For AlRu (CsCl type) we are looking for the pressure that gives a shortest interatomic distance of 2.535 Å, with a tolerance of 0.004 Å. The calculations use PBEsol in the unnamed plane-wave code. The list of possible settings is short: -2, 0, 0.9, 2.1, 4.5, 9, 15 and 22.5 GPa. Nothing outside that list can be run.

At 0 GPa, our first calculation comes out at 2.578 Å. Here the physics tells us where to go: pressure usually brings the atoms closer together. Our value is too high, so we step to 4.5 GPa and get 2.561 Å. From the last two runs, a linear estimate says about 11.38 GPa. We go to 9 GPa, as close as we can get, and the result is 2.545 Å. We moved in the right direction but fell short. The next run is further on, at 22.5 GPa, and gives 2.505 Å. If we draw a straight line through the last two points, it hits the target near 12.37 GPa. So we run at 15 GPa, the closest available setting, and get 2.527 Å. So the search ends without a setting that works. The results for 9 GPa and 15 GPa sit on either side of 2.535 Å, and each is outside the tolerance. Of the two, 15 GPa comes closest, with 2.527 Å. Drawing a straight line between them, we would reach the target at roughly 12.33 GPa.

The table below lists every run from this section, in the order we ran them.

```json
[
  {"pressure (GPa)": 0, "shortest distance (Å)": 2.578},
  {"pressure (GPa)": 4.5, "shortest distance (Å)": 2.561},
  {"pressure (GPa)": 9, "shortest distance (Å)": 2.545},
  {"pressure (GPa)": 22.5, "shortest distance (Å)": 2.505},
  {"pressure (GPa)": 15, "shortest distance (Å)": 2.527}
]
```